The aim was to find which of 11 lead-doped crystals had a substitution energy of 2.11 eV, within 0.30 eV. The substitution energy was calculated for one candidate at a time with PBE in VASP. The table below lists the change in volume per atom of the candidates, taken from earlier calculations.

```
candidate   crystal structure                      defect  change in volume (%)
TaNb2C3                 P-3m1  Pb-doped, cell of 24 atoms                  3.56
Ti2AlN               P6_3/mmc  Pb-doped, cell of 32 atoms                  1.61
Sc2AlN3                  Immm  Pb-doped, cell of 30 atoms                  3.29
SiSn                     P3m1  Pb-doped, cell of 24 atoms                  0.66
SrCaCu2Sb2              P-3m1  Pb-doped, cell of 24 atoms                  4.72
NiSb2                    Pnnm  Pb-doped, cell of 24 atoms                  0.67
AgSbTe2                  R-3m  Pb-doped, cell of 28 atoms                  2.56
Al2Ga3N5                I-4m2  Pb-doped, cell of 50 atoms                  2.37
Al2GaInP4               P-42m  Pb-doped, cell of 32 atoms                  1.27
AlBN2                    P3m1  Pb-doped, cell of 36 atoms                  4.53
PdBi                NiAs type  Pb-doped, cell of 32 atoms                 −0.11
```

For lead-doped crystals, earlier results indicated that the substitution energy is mostly higher where the change in volume per atom is larger. This was used to pick candidates. First, Pb-doped NiSb2 was calculated, giving 0.40 eV. The result was below the target, and the next candidate was chosen with a larger change in volume per atom. This was Pb-doped Ti2AlN (1.61 %), which gave 1.11 eV. A straight line through the last two results put the target at a change in volume per atom of about 2.93 %. Of the crystals left, Pb-doped Sc2AlN3 came nearest (3.29 %), and it gave 7.61 eV. The straight line through the two latest results met the target at a change in volume per atom of about 1.87 %, and Pb-doped Al2Ga3N5, at 2.37 %, was the nearest candidate left. It gave 4.25 eV. No crystal was found. Over four runs, the computed values, together with the search rule, narrowed the expected change in volume per atom to the range from 1.61 % to 2.37 %. No untried candidate lay in this range. The closest computed value was 1.11 eV, for Pb-doped Ti2AlN.